At which thickness of a film with (001) faces does the density of states near the Fermi level of TiSi2 (Fddd) come to 0.473 states/eV per atom, within 0.020 states/eV per atom? To answer this, PBEsol calculations are run in SIESTA 5.4.2 at several settings. Only the settings 4.2, 8.5, 12.7 and 17 Å can be computed.

The search starts at 12.7 Å, where the result is 0.557 states/eV per atom.

The value is too high. Since one run alone does not tell which direction lowers it, a second run follows at 4.2 Å, giving 0.792 states/eV per atom.

Since the value moved further from the target, the direction is reversed and the next run is at 17 Å. The result is 0.474 states/eV per atom.

That is close enough to the target of 0.473 states/eV per atom, and the search stops after three runs.